This search asks which thickness of a film with (11-20) faces gives NbS (WC type) a work function of 4.117 eV, with a tolerance of 0.010 eV. The answer comes from a series of calculations with r2SCAN in VASP. Only 4.9, 6.5, 8.2 and 9.8 Å are available as settings for the runs, and any answer must be chosen from among them.

A first run at 4.9 Å gives us 3.926 eV. Since the first run sat at the edge of the available settings and its value was too low, all remaining candidates lie on one side. Of these, 8.2 Å comes next, and it gives 4.024 eV. That step helped, though not enough. Going further, to 9.8 Å, we get 4.120 eV. The result lies within the tolerance, which means the search is finished. Reaching 4.117 eV took three runs.